Screening crystals of space group R-3m that contain nitrogen for a set static permittivity

This search runs through 10 crystals of space group R-3m that contain nitrogen, one PBEsol calculation in VASP 6.6.1 at a time, until a static permittivity of 31, within 1, turns up. Earlier work has calculated the minimum direct gap for all candidates. The table lists them.

<table>
<tr><th>candidate</th><th>minimum direct gap (eV)</th></tr>
<tr><td>LiN3</td><td>4.1</td></tr>
<tr><td>ScAl2GaN4</td><td>2.1</td></tr>
<tr><td>KN3</td><td>4.5</td></tr>
<tr><td>NaN3</td><td>4.4</td></tr>
<tr><td>CaGeN2</td><td>1.7</td></tr>
<tr><td>Zr3Si3N8</td><td>1.5</td></tr>
<tr><td>Sr2BN2Cl</td><td>2.9</td></tr>
<tr><td>Li4BrN</td><td>1.9</td></tr>
<tr><td>NaSbN2</td><td>2.0</td></tr>
<tr><td>RbN3</td><td>4.4</td></tr>
</table>

Earlier results for crystals of space group R-3m that contain nitrogen show that those with a larger minimum direct gap mostly have a lower static permittivity. This trend guides the choice of candidates.

For NaSbN2, the first candidate, the calculation returns 15. That is too low, so we pick a crystal with a smaller minimum direct gap: Zr3Si3N8, with 1.5 eV. It gives 31. This crystal fits the target, and the search finishes after two runs.